Finding a crystal with a chosen electron affinity among films with (110) faces

Which of 11 films with (110) faces has an electron affinity of 3.543 eV, to within 0.100 eV? We calculate the electron affinity for one candidate at a time, using HSE06@PBE in GPAW. Before these calculations, the structures were relaxed with LDA, a different method.

For each candidate, the band gap has been calculated before, and we gather these values in the table below.

| candidate | crystal structure | film | band gap (eV) |
|---|---|---|---|
| NbBO4(110) | I4_1/amd | 4.4 Å | 4.54 |
| CdTe(110) | zinc blende | 13.6 Å | 2.02 |
| Mg3ZnS4(110) | P4/mmm | 12.7 Å | 2.36 |
| RbBr(110) | CsCl type | 16.8 Å | 4.98 |
| KNa2AgH4(110) | – | 10 Å, Ag at the surface | 2.19 |
| CsKO(110) | half-Heusler | 7.0 Å | 2.19 |
| CdO(110) | – | 14 Å, Cd at the surface | 1.02 |
| SrO(110) | rock salt | 7.2 Å | 3.18 |
| ZrSnS4(110) | Imma | 10.2 Å | 2.04 |
| Si6SbN5O3(110) | – | 14 Å, Sb at the surface | 1.23 |
| AlAgTe2(110) | I-42d | 13.2 Å | 2.11 |

Earlier results for films with (110) faces show that band gap and electron affinity mostly move in opposite directions, so that a larger band gap tends to go with a smaller value of electron affinity. We use this to guide the choice among the candidates.

1. For SrO(110), our first candidate, the result is 1.159 eV.
2. We are below the target and therefore move to a smaller band gap. For Si6SbN5O3(110), at 1.23 eV, we find 4.113 eV.
3. If the last two results are joined by a straight line, the target falls at a band gap of about 1.61 eV. The remaining candidate closest to this is CdTe(110), with 2.02 eV, and we find 3.587 eV.

With this result the search ends, since the crystal matches the target of 3.543 eV.